Which of 12 films that contain fluorine has an electron affinity of 3.48 eV, to within 0.20 eV? I answer it with PBEsol in GPAW, one candidate after another. The table below lists the mean nearest-neighbour distance of each candidate from earlier calculations.

| candidate | crystal structure | film | mean nearest-neighbour distance (Å) |
|---|---|---|---|
| BaClF(100) | P4/nmm | 4.4 Å | 2.6945 |
| MgF2(001) | rutile | 10.7 Å | 1.9404 |
| CaF2(111) | fluorite | 12.5 Å | 2.3418 |
| ZnPbPF(100) | P4/nmm | 4.0 Å | 2.2955 |
| MgCoF4(010) | Cmmm | 6.6 Å | 1.9537 |
| SrCdSbF(100) | P4/nmm | 8.9 Å | 2.5932 |
| Cs2NaFeF6(110) | Fm-3m | 6.1 Å | 2.1646 |
| SiGe2F(001) | – | 10 Å, H-capped, F at the surface | 2.0475 |
| ZnF2(110) | rutile | 10.0 Å | 1.9866 |
| Si3F(111) | – | 9 Å, H-capped, F at the surface | 1.9885 |
| SrCaF4(101) | P4/mmm | 12.9 Å | 2.3797 |
| PbClF(100) | P4/nmm | 10.2 Å | 2.5821 |

For films that contain fluorine, earlier results show the electron affinity mostly falling as the mean nearest-neighbour distance rises. I use this to pick the next candidate.

The first candidate is Si3F(111), with an electron affinity of 5.78 eV. The value is too high. Next is SrCaF4(101), with a larger mean nearest-neighbour distance of 2.3797 Å, and it gives 1.27 eV. From the last two results, a straight line gives about 2.1880 Å for the mean nearest-neighbour distance. I take Cs2NaFeF6(110) (2.1646 Å), the nearest candidate left, and get 4.17 eV. A linear estimate places the target at a mean nearest-neighbour distance near 2.2158 Å. Among the remaining crystals, ZnPbPF(100) with 2.2955 Å is closest. It gives 3.06 eV. I have no untried candidate left in the range that matters. The data and the search rule put the mean nearest-neighbour distance of the wanted crystal between 2.1646 Å and 2.2955 Å, yet every remaining crystal lies outside that window. ZnPbPF(100) comes closest with 3.06 eV.